**Adjustment of the biaxial strain in the (110) plane to reach a chosen density for LiAlSi (half-Heusler)**

At what biaxial strain in the (110) plane does the density of LiAlSi (half-Heusler) reach 2.104 g/cm³, to within 0.007 g/cm³? This is answered with a series of LDA calculations in SIESTA. Runs are possible at -2, -1, 0, +1 and +2 % and at no other setting.

The search begins with a run at 0 %. The result is 2.038 g/cm³. Because stretching a crystal usually lowers its density and the current value is too low, the workflow selects -2 % as the next setting. It returns 2.106 g/cm³.

That is within the tolerance of the target value, and no further runs are needed. For reference, interpolating between runs places exactly 2.104 g/cm³ at around -1.94 %.